A formation energy of -1.779 eV/atom, within 0.090 eV/atom, is to be found among 11 crystals of space group Cmcm. Calculations with LDA in VASP 6.6.1 are carried out for one candidate at a time. Values of the mean atomic mass, known beforehand for every candidate, are collected in the following table.

| candidate | mean atomic mass (u) |
|---|---|
| CrHO2 | 21 |
| BaBiClO2 | 83 |
| TaWSi | 131 |
| AgAuS | 112 |
| ReBiO4 | 77 |
| Li4GeO4 | 18 |
| LaSi6 | 44 |
| Rh2W | 130 |
| BaSr2O3 | 60 |
| BaGe | 105 |
| Li2NiAs2 | 44 |

Earlier results for crystals of space group Cmcm show that those with a higher mean atomic mass mostly have a higher formation energy. This is used to guide the choice of candidates.

The search begins with LaSi6, and its formation energy is found to be -0.200 eV/atom. Since the value exceeds the target, a candidate with a lower mean atomic mass is chosen, namely Li4GeO4 (18 u). The calculation yields -2.273 eV/atom. A linear estimate from the last two results puts the target at a mean atomic mass of about 24 u. The closest remaining candidate is CrHO2 (21 u), for which -1.849 eV/atom is obtained. With this, the crystal that was sought has been found.